The goal is the biaxial strain in the (0001) plane that brings the minimum direct gap of ZnS (P6_3mc) to 2.56 eV, within 0.01 eV. We calculate with r2SCAN in VASP. Runs exist only at the following settings: -1.6, -0.8, 0, +0.8 and +1.6 %.

We start at −1.6 % and obtain 2.77 eV. A value that is too high at the outermost setting leaves only one direction open. The search therefore tries −0.8 % next and obtains 2.76 eV. That step points the right way but falls short, so we go further, to 0 %, which yields 2.74 eV. The direction is right but the step is too small. A run further on, at +1.6 %, gives 2.56 eV. With this result inside the tolerance, the search is complete.